## Which of the crystals that contain gallium has the target formation energy?

The aim is to find, among 14 crystals that contain gallium, one whose formation energy is -0.32 eV/atom to within 0.02 eV/atom. Each candidate is calculated in turn with PET-OMAD-S, using UPET 0.3.1. The mean atomic mass of each candidate is known beforehand and is shown below.

```
candidate  structure  mean atomic mass (u)
GaAuSiSe4        I-4                 87.24
Ga6Sb5P           Cm                 88.18
Al5GaP6           Pm                 32.54
AlGa5As6        P3m1                 68.76
Ga3AlAs4        P3m1                 66.98
GaBAsP           R3m                 46.61
GaInHgTe4        I-4                127.93
Al3GaP4        P-43m                 34.32
Ga6InSb7         R3m                 98.96
GaAs       rock salt                 72.32
GaAlAs2         P3m1                 61.64
SrGa2H2        P-3m1                 45.82
GaIn2AsP2         Cm                 72.71
Ga2TeS2       I4_1md                 66.23
```

Earlier results for crystals that contain gallium show that those with a higher mean atomic mass mostly have a higher formation energy, which helps choose where to look next.

The first candidate is Al3GaP4, and its formation energy comes out as -0.52 eV/atom. That is too low, so a crystal with a higher mean atomic mass is next: GaAlAs2, whose mean atomic mass is 61.64 u. It gives -0.36 eV/atom. From a straight line through the last two results, the target lies at a mean atomic mass of about 68.47 u. The best match left is AlGa5As6, with 68.76 u, and it gives -0.33 eV/atom. This is the crystal we were looking for, so the search stops here.